Runs with PBE in SIESTA are used to find the share of Mg replaced by Sn that brings the density of Mg2SiGeN4 (Pc) to 3.69 g/cm³, within 0.10 g/cm³. The choice is limited to 0, 25, 50, 75 and 100 %, since runs are possible only there.

At 25 %, the first run gives 4.23 g/cm³. This is too high, and one run does not show which way to go, so a second run follows at 50 %. It gives 4.72 g/cm³. Since the last step went the wrong way, 0 %, on the other side, comes next and gives 3.66 g/cm³. This is within the tolerance, so the search ends after three runs. Between the runs, exactly 3.69 g/cm³ corresponds to about 1.3 %.